Task: find the share of S replaced by O at which KYS2 (R-3m) has a mean nearest-neighbour distance of 2.63 Å ± 0.02 Å, using MACE-MPA-0 in MACE 0.3.16. Only 0, 25, 50, 75 and 100 % are available as settings for the runs.

The first run, at 75 %, gives 2.48 Å. That is too low, and one run does not show which way to go, so a second run follows at 50 %: 2.58 Å.

The change helped but was not enough. At 25 %, further along, the result is 2.66 Å. The target 2.63 Å is bracketed by the neighbouring settings 25 % and 50 %, but neither result is close enough, so the search stops without a hit. 25 % is closest at 2.66 Å. Interpolating linearly yields about 34 %.